We determine the biaxial strain in the (0001) plane at which the volume per atom of Si3SnC4 (P3m1) reaches 11.88 Å³ within 0.02 Å³, using GFN1-xTB calculations in tblite. Calculations are available only at the following settings: 0, +0.75, +1.5 and +2.25 %.

Starting at 0 %, the calculation returns 11.75 Å³. The result so far is too low. Given that stretching a crystal usually gives it more volume, +0.75 % is chosen next and yields 11.89 Å³.

This agrees with the target within the tolerance. The search ends after two runs. Interpolating between the calculated points, 11.88 Å³ is reached at about +0.696 %.